Which of the crystals of space group Amm2 that contain oxygen has the wanted effective electron mass?

Among 10 crystals of space group Amm2 that contain oxygen, the one with an effective electron mass of 0.63 mₑ is to be found, to within 0.02 mₑ. The candidates are calculated one at a time in GPAW with LDA. The structures were not relaxed in these calculations. They had already been relaxed with PBE.

For each candidate, the band gap has been calculated before. The values are as follows.

```
candidate   band gap (eV)
BaSrZr2O6           3.119
TaPb2BiO6           1.701
ZrHf2SnO8           2.827
MgZn2CdO4           0.636
Li8TiGeO8           4.348
TaSbO5              0.933
GeSnO3              0.880
ScBi3Se2O4          1.090
Sc3BiSe2O4          0.825
Li8GePbO8           1.849
```

The choice of candidates can be guided by earlier results for crystals of space group Amm2 that contain oxygen. In those, the effective electron mass was mostly larger when the band gap was larger. The calculation is first made for GeSnO3, giving 0.36 mₑ. The value is too low. The next candidate is therefore ZrHf2SnO8, whose band gap of 2.827 eV is larger, and 0.63 mₑ is found for it. With this crystal the target is reached, so no further candidates need to be calculated.